Calculations with PET-MAD-S 1.6 in UPET 0.3.1 are used to search 11 crystals of three elements for one with a volume per atom of 31.73 Å³, within 0.90 Å³. Only one candidate is calculated at a time.

For all candidates, the mean atomic mass is known in advance. The values are as follows.

```
candidate  structure  mean atomic mass (u)
Si4SnC5         P3m1                  29.1
CdPbI4        P4/mmm                 137.9
GaInAs2         P3m1                  83.6
LuYO3           P3m1                  62.4
CaYMg4         P-6m2                  37.7
Pb3TeSe2      P2_1/m                 151.2
MgZn2O3         Imm2                  33.8
ZrSn2N4           Pm                  55.0
Zn2SO         Pmc2_1                  44.7
ZnCd4Te5        Imm2                 115.3
CoW2B2          Immm                  89.6
```

Earlier results for crystals of three elements show a tendency for a higher mean atomic mass to go with a larger volume per atom, and this tendency guides the search. For GaInAs2, taken first, the volume per atom comes out as 25.67 Å³. As the result is too low, CoW2B2 is taken next, its mean atomic mass of 89.6 u being higher. The calculation gives 10.19 Å³. For CoW2B2, the value departs from the target instead of approaching it, which shows that the mean atomic mass is not the only factor. The search goes on. Since the result falls short of the target, the next candidate should have a higher mean atomic mass. Pb3TeSe2 is chosen (151.2 u), and 31.44 Å³ is obtained. This result is within the tolerance of the target, so the search among the crystals is complete.